We look for a Debye temperature of 476.5 K, to within 10.0 K, among 16 crystals of four elements, calculating the candidates one by one with PET-MAD-S 1.6 in UPET.

For every candidate we already know the mean atomic mass, given in the following table.

| candidate | structure | mean atomic mass (u) |
|---|---|---|
| Ga3In2AsN4 | P1 | 57 |
| Mg2CdHg2Te5 | C222 | 120 |
| Mg3Zn3Te5Se | P3m1 | 82 |
| HfTiW2O8 | Cmmm | 60 |
| Ga2In3As2P3 | Cm | 73 |
| Ba3SrSi4N8 | Cm | 45 |
| Zn2Cd2HgS5 | R3m | 72 |
| ScV2IN2 | P-6m2 | 50 |
| Ba2Sn2N3F3 | Cm | 61 |
| Al4SbAs2P | Pm | 51 |
| Ga2In2AsN3 | Pm | 61 |
| AlGa2In3P6 | Cm | 58 |
| Sc4Zn2CuIr | R-3m | 71 |
| Zr4Te3SeS4 | R3m | 80 |
| NbMo3C2N2 | Pm | 54 |
| BeCd3SeS3 | P3m1 | 65 |

Within crystals of four elements, earlier results show the mean atomic masses and Debye temperatures mostly moving in opposite directions, with a higher mean atomic mass usually meaning a lower Debye temperature. This is what guides our choice.

1. The first candidate is AlGa2In3P6, and its Debye temperature comes out as 356.2 K.
2. To bring the result up, we choose ScV2IN2, whose mean atomic mass is lower at 50 u. The calculation gives 473.1 K.

So this is the crystal in question, and no further candidates need to be checked.